## Search among crystals of space group Cm for a given volume per atom

This search covers 12 crystals of space group Cm. The target volume per atom is 21.74 Å³, within 0.80 Å³. Candidates are calculated one after the other with PET-MAD-S 1.6 in UPET. The candidates, with their known mean atomic mass:

| candidate | mean atomic mass (u) |
|---|---|
| VWN | 82.9 |
| Al2GaSb2P | 66.4 |
| Cs4Sb3As3 | 112.2 |
| LiPSe2 | 49.0 |
| YAl4GaN6 | 29.2 |
| Sc5InN6 | 35.3 |
| TaNb5Bi6 | 158.3 |
| Al3InB2N6 | 25.1 |
| AlGa4P4N | 44.4 |
| Pb6Te3Se2S | 151.3 |
| AlGaIn4P6 | 61.8 |
| ZnCdTeSe | 96.1 |

Guide for the search: in earlier results for crystals of space group Cm, the volume per atom is mostly larger where the mean atomic mass is higher.

The first candidate, Sc5InN6, gives 13.54 Å³.

The result is too low. Next is a crystal with a higher mean atomic mass: Al2GaSb2P, with 66.4 u. It gives 25.97 Å³.

A straight line through the last two results puts the target at a mean atomic mass of about 55.8 u. Closest among those left is AlGaIn4P6 (61.8 u), which gives 23.82 Å³.

This is too high. The next choice is LiPSe2, whose mean atomic mass is lower, at 49.0 u. It gives 20.56 Å³.

Search ended. Based on the results so far and the search rule, the wanted crystal should have a mean atomic mass between 49.0 u and 61.8 u. No untried candidate lies in this range. The closest result was that of LiPSe2, with 20.56 Å³.